## Which biaxial strain in the (0001) plane gives ScGa2InO6 (R3) the wanted density

At which biaxial strain in the (0001) plane does ScGa2InO6 (R3) have a density of 5.89 g/cm³, within 0.01 g/cm³? The calculations below, done with PBEsol in VASP 6.6.1, answer this. The available settings for runs are 0, +0.8, +1.6 and +2.4 %, and no others.

At 0 %, the first run gives 6.05 g/cm³. The value so far is too high. Since stretching a crystal usually lowers its density, the next run was +0.8 %, which gave 6.00 g/cm³. The linear estimate from the last two runs is about +2.56 %. The closest setting available is +2.4 %, giving 5.89 g/cm³. That is close enough to 5.89 g/cm³, so no further runs are needed.